Dependence of the product of resistivity and mean free path of NbC (rock salt) on pressure

The pressure is sought at which NbC (rock salt) has a product of resistivity and mean free path of 7.173 ×10⁻¹⁶ Ω m², with a tolerance of 0.007 ×10⁻¹⁶ Ω m². Calculations with PBE in VASP decide the question. The set of permitted settings is restricted to 0, 2.5, 5, 7.5 and 10 GPa.

Run 1: at 0 GPa, result 7.263 ×10⁻¹⁶ Ω m². An extreme setting was used first and gave a value above the target. The search is thus confined to the settings on the opposite side, of which 5 GPa is taken next. It yields 7.189 ×10⁻¹⁶ Ω m². The last step moved in the right direction but not far enough, so the next run is at 7.5 GPa, further on. It gives 7.156 ×10⁻¹⁶ Ω m². Between the neighbouring settings 5 GPa and 7.5 GPa the result passes 7.173 ×10⁻¹⁶ Ω m², yet both results lie outside the tolerance. The best available setting is 5 GPa, giving 7.189 ×10⁻¹⁶ Ω m². A linear estimate puts the target at roughly 6.2 GPa.